Among 9 crystals of four elements, the one with a Debye temperature of 460.15 K, within 10.00 K, was sought. The Debye temperature was calculated for one candidate at a time at the SevenNet-l3i5 level with SevenNet. Below, the mean nearest-neighbour distance known from earlier calculations is tabulated for each of the candidates.

```
candidate,mean nearest-neighbour distance (Å)
Ge3Bi2Te3Se3 (C2/m),2.90
CoNiW2Si2 (R-3m),2.39
La2FeSiO6 (P-1),1.96
HfZn4SnO8 (P2/m),1.98
Sr2HfRuO6 (C2/m),2.13
Ga6InSb5P2 (R3m),2.56
LaAl2Cu3O6 (C2/m),1.92
TaMnAlIr (F-43m),2.66
Li2TaNbO6 (P4/m),2.07
```

Candidates were selected with the help of earlier results for crystals of four elements, which show that a larger mean nearest-neighbour distance mostly coincides with a lower Debye temperature. The calculation for Ge3Bi2Te3Se3, chosen as the first candidate, yielded 186.43 K. The result lay below the target. Accordingly, a candidate with a smaller mean nearest-neighbour distance was selected, namely Sr2HfRuO6 (2.13 Å), which gave 397.60 K. A crystal with a smaller mean nearest-neighbour distance was required, since the result was too low. For La2FeSiO6, with 1.96 Å, the calculation yielded 351.16 K. The result for La2FeSiO6 moved away from the target, contrary to the rule of thumb, which indicates that the mean nearest-neighbour distance is not the only factor. The search was nevertheless continued. Since the value fell short of the target, LaAl2Cu3O6, with a smaller mean nearest-neighbour distance of 1.92 Å, was calculated next, yielding 459.23 K. Since this result lies within the tolerance, the search was concluded with this crystal.